The aim is to find the share of F replaced by Cl at which SrF2 (fluorite) has a maximum zone-centre vibration frequency of 231.1 cm⁻¹, to within 5.0 cm⁻¹. Calculations were performed with LDA using Quantum ESPRESSO. Calculations are available only at the following settings: 0, 25, 87.5 and 100 %.

Starting at 0 %, the value obtained is 365.3 cm⁻¹. The search began at the end of the range of settings. That result exceeded the target, which leaves settings in only one direction. Accordingly, 25 % followed, with a result of 327.8 cm⁻¹. From the last two points, a linear estimate puts the target at roughly 89 %. The nearest setting is 87.5 %, where the result is 229.1 cm⁻¹. This value lies within the tolerance of the target, and the search stops after three runs.

The following table gives all runs described above, in the order in which they were made.

| share replaced (%) | max. vibration at Γ (cm⁻¹) |
|---|---|
| 0 | 365.3 |
| 25 | 327.8 |
| 87.5 | 229.1 |